### The share of Ni replaced by Pd at which Ni (fcc) reaches a chosen longitudinal speed of sound

The question was at which share of Ni replaced by Pd the longitudinal speed of sound of Ni (fcc) comes to 5.4 km/s, within 0.1 km/s. I answered it by calculations with PET-OMat-S in UPET. Only the settings 0, 25, 50, 75 and 100 % can be run, and no values in between.

The calculation at 75 %, the first of the series, gave 4.6 km/s. The result is too low, but a single run cannot indicate the direction. A second run at 100 % gave 4.2 km/s. Drawing a straight line through the last two results, one arrives at about 25 %. The closest setting available is 25 %, and it gave 5.5 km/s. With this result the target is met within the tolerance, after three runs.